### A search over crystals of space group P6_3/mmc for a given Drude plasma energy

Which of these 14 crystals of space group P6_3/mmc has a Drude plasma energy of 2.825 eV, within 0.200 eV? To find out, I calculate the Drude plasma energy for one candidate at a time with PBEsol in the unnamed plane-wave code.

Here is the volume per atom of each candidate, as known from earlier calculations:

\begin{tabular}{lr}
\hline
candidate & volume per atom (Å³) \\
\hline
LaRuSi & 20.9 \\
Ti2In & 17.9 \\
Sc2In & 22.3 \\
TaGe & 21.5 \\
BaZnSi & 25.8 \\
RuB2 & 8.8 \\
SrIrAs & 22.7 \\
ReC2 & 9.4 \\
ReB2 & 9.0 \\
SrZnSi & 23.1 \\
TiGe & 20.8 \\
LiAlGa & 16.6 \\
LiAgGe & 16.4 \\
Pd & 14.6 \\
\hline
\end{tabular}

For crystals of space group P6_3/mmc, earlier results suggest that the volume per atom and the Drude plasma energy mostly move in opposite directions: a larger volume per atom tends to mean a lower Drude plasma energy. I chose the candidates with this in mind.

1. The first calculation, for TaGe, gave 4.787 eV.
2. Too high, so the search moved to a larger volume per atom. The next candidate, BaZnSi with 25.8 Å³, gave 2.290 eV.
3. From the two latest results, a straight line suggests a volume per atom of roughly 24.9 Å³. Among the remaining candidates, SrZnSi is closest with 23.1 Å³. Its result was 2.152 eV.
4. Here the rule of thumb failed: SrZnSi moved the result away from the target. Other things besides the volume per atom play a part, and the search went on. Since the result is below the target, I moved to a smaller volume per atom and took Sc2In (22.3 Å³), which gave 2.876 eV.

Since that is close enough to 2.825 eV, this crystal is the one the search was meant to find, and the search ends after four runs.